**Which of the crystals with the Heusler structure has the wanted lattice parameter a?**

We looked for a crystal among 14 crystals with the Heusler structure whose lattice parameter a is 6.2026 Å, with a tolerance of 0.0400 Å. Each candidate was calculated in turn with optB88-vdW in CP2K.

For every candidate the mean atomic mass is already known, and we list it here.

```
candidate	mean atomic mass (u)
AlRu2Mo	81.27
Al2NiRu	53.43
YPt2Sn	149.44
CaCdPt2	135.66
Al2CoRu	53.49
Sc2AgAu	98.69
YPd2Sn	105.11
LiRh2As	71.92
CaCdAu2	136.61
LuPd2Sn	126.63
CaCdPd2	91.33
Mg2AgAu	88.36
AlRu2W	103.24
Al2RhRu	64.49
```

To pick candidates, we used a trend from earlier results for crystals with the Heusler structure. There, a higher mean atomic mass mostly comes with a larger lattice parameter a.

The first candidate is Mg2AgAu, and its lattice parameter a comes out as 6.6376 Å. Since this is too high, the next candidate should have a lower mean atomic mass. We chose Al2CoRu (53.49 u) and got 5.8720 Å. Drawing a straight line through the two latest results, we expect the target near a mean atomic mass of 68.55 u. The closest remaining candidate is LiRh2As at 71.92 u, which gives 5.9708 Å. This is lower than we want, so we went to AlRu2Mo, whose mean atomic mass of 81.27 u is higher. We get 6.1358 Å. That is where we had to stop. Our results and the search rule point to a mean atomic mass somewhere between 81.27 u and 88.36 u, and none of the candidates left on the list sits in that range. AlRu2Mo came closest, with 6.1358 Å.